Let us find the biaxial strain in the (110) plane at which LuH2 (fluorite) reaches a maximum zone-centre phonon frequency without LO shift of 1200.75 cm⁻¹, to within 2.00 cm⁻¹. We try settings one at a time, calculating each with the unnamed code at the r2SCAN level. For this exercise, a calculation can be done at -0.75, 0, +0.75 and +1.5 %, but not in between or beyond these values.

We start at 0 %. The result is 1216.71 cm⁻¹. The value is above the target, but a single run does not show the direction. A second run at +1.5 % gives 1201.97 cm⁻¹. That is close enough to the target of 1200.75 cm⁻¹, and we can stop.